Search among crystals that contain tin for a set volume per atom

Question: which of 10 crystals that contain tin has a volume per atom of 21.27 Å³, within 0.50 Å³? The volume per atom is calculated for one candidate at a time, with SevenNet-l3i5 in SevenNet. Candidates with their known mean atomic mass:

```
candidate          mean atomic mass (u)
Ba2TiSnO6 (P4mm)                   53.7
ZnSnO3 (R3c)                       46.4
Si3Ge2Sn (P3m1)                    58.0
Pd3Sn7 (Im-3m)                    115.0
InCuAgSn (Pmn2_1)                 101.2
SiGeSnPbO8 (Imm2)                  46.2
NiAuSn8 (C222)                    120.5
Li4Mg2SnPb (R-3m)                  50.3
MoSnO5 (Amm2)                      42.1
GeSnTe2 (Pmmm)                    111.6
```

Among crystals that contain tin, a higher mean atomic mass mostly goes with a larger volume per atom, according to earlier results. The choice follows this.

The first calculation, for ZnSnO3, gives 11.75 Å³. The result is below target. Next comes InCuAgSn, whose mean atomic mass is higher at 101.2 u, and it gives 21.02 Å³. That matches. Search done after two runs.